This search uses PBEsol in VASP to find the strain along [001] under uniaxial stress at which Al2SbAs (P-4m2) reaches a uniaxial stress of 0.7 GPa within 0.1 GPa. Runs were not possible at arbitrary settings. We could use -2.4, -1.2, +1.2 and +2.4 % and no others.

To start, we try -1.2 %, which gives -0.7 GPa.

The result so far is too low. Since more stretching needs more tensile stress, the next setting should lie on the side that corrects this, so we ran +1.2 %, which gave 0.8 GPa. This meets the target within the tolerance, and the search stops here. All together, two runs were made.